Search for the biaxial strain in the (0001) plane at which Hf2TaSe3S3 (P3m1) reaches a target density

It is to be determined at which biaxial strain in the (0001) plane the density of Hf2TaSe3S3 (P3m1) reaches 7.68 g/cm³, within 0.02 g/cm³. This is answered by calculations with PBE+D3(BJ) in GPAW 26.7.0. Only the settings -3.6, -2.4, -1.2 and 0 % are available for runs.

At 0 %, a value of 7.38 g/cm³ is obtained in the first run.

The value obtained so far is too low. Since stretching a crystal usually lowers its density, the next run is made with −2.4 %, which gives 7.68 g/cm³.

This is within the tolerance around the target of 7.68 g/cm³, and the search is ended after two runs.